Using MACE-MPA-0+D3(BJ) in MACE 0.3.16, we search for the biaxial strain in the (001) plane at which the volume per atom of HfSi2GeO8 (I-4m2) comes to 9.91 Å³, allowing a deviation of 0.02 Å³. We can run the calculation only at -1.6, -0.8, 0, +0.8 and +1.6 %.

The first run, at 0 %, gives 10.10 Å³. So far the value is too high. Given that stretching a crystal usually gives it more volume, the search turns to −0.8 %, where the calculation yields 10.00 Å³. Drawing a straight line through the last two results, we expect the target at about −1.52 %. The nearest setting we can use is −1.6 %, which yields 9.91 Å³. This lies within the tolerance, and the search ends after three runs.